For GaCuO2 (P6_3/mmc), I look for the biaxial strain in the (11-20) plane that brings the mean nearest-neighbour distance to 1.8912 Å, with a tolerance of 0.0010 Å. Each run is a PET-OMAD-S calculation in UPET. For this question, I am limited to -1, -0.5, 0, +0.5 and +1 %.

The first run, at 0 %, gives 1.8789 Å. My result is too low at this point. Since stretching a crystal usually moves its atoms apart, the next setting should be +1 %. It gives 1.8916 Å.

With this I have reached 1.8912 Å within the tolerance, after two runs in all. Interpolating between the runs, I would reach exactly 1.8912 Å at about +0.969 %.